## Locating the pressure at which Cd3Cu3P4 (P-42m) attains a given lattice parameter c

For Cd3Cu3P4 (P-42m), the pressure is sought at which the lattice parameter c equals 5.699 Å to within 0.010 Å. The calculations employ PBE and were run in GPAW. Calculations can be carried out only at the following settings: 0, 2, 4, 6 and 8 GPa.

The initial run was made at 0 GPa and produced 5.755 Å.
It is established that pressure usually shortens the lattice parameters. Given that the value so far is too high, the next setting to examine is 2 GPa, and its result is 5.697 Å.
This lies within the tolerance of the target, and the search is concluded after two runs.